Biaxial strain in the (010) plane as a control parameter for the mean nearest-neighbour distance of In2TeS (Fmmm)

The aim here is to find the biaxial strain in the (010) plane at which the mean nearest-neighbour distance of In2TeS (Fmmm) equals 2.864 Å to within 0.002 Å. The calculations use SevenNet-l3i5 as implemented in SevenNet 0.13.0. Calculations are available only at 0, +1, +2 and +3 %.

Beginning at 0 %, the calculation returns 2.842 Å.

It is known that stretching a crystal usually moves its atoms apart. Given a result that is too low, the search continued with +2 %, which gave 2.863 Å.

The value falls within the tolerance, which ends the search after two runs.